### Searching crystals of space group Cmcm for a given density

Here the question is which of 13 crystals of space group Cmcm has a density of 5.4 g/cm³, within 0.2 g/cm³. To answer it, I calculate the density with r2SCAN+rVV10 in the unnamed plane-wave code, one crystal at a time.

The table below gives the mean atomic mass of each candidate, which is known in advance.

```
candidate	mean atomic mass (u)
NaY2CuS4	49
MoSe3	83
NaMgF3	21
SrNiO2	45
SnSe	99
Sn2PbSeS2	98
CaNiO2	33
CoPbH3	54
ScZnPt	102
BaNiO2	57
Pb3TeS2	136
ScZnCu	58
NbSi2	50
```

Within crystals of space group Cmcm, the earlier data show that a higher mean atomic mass usually means a higher density. This guides which crystal I look at next. I begin the search with NaY2CuS4 and obtain a density of 3.8 g/cm³. The result lies below the target. Next I take MoSe3, with a higher mean atomic mass of 83 u, and obtain 5.7 g/cm³. Since the value is too high, I choose a crystal with a lower mean atomic mass, namely ScZnCu at 58 u. Its result is 6.1 g/cm³. I expected ScZnCu to come closer, but its result moved away from the target. The mean atomic mass is clearly not all that counts, so I continue. To bring the value down, I go to a crystal with a lower mean atomic mass: NbSi2 (50 u). It gives 5.5 g/cm³. With this crystal I have found the one with 5.4 g/cm³, after four runs in all.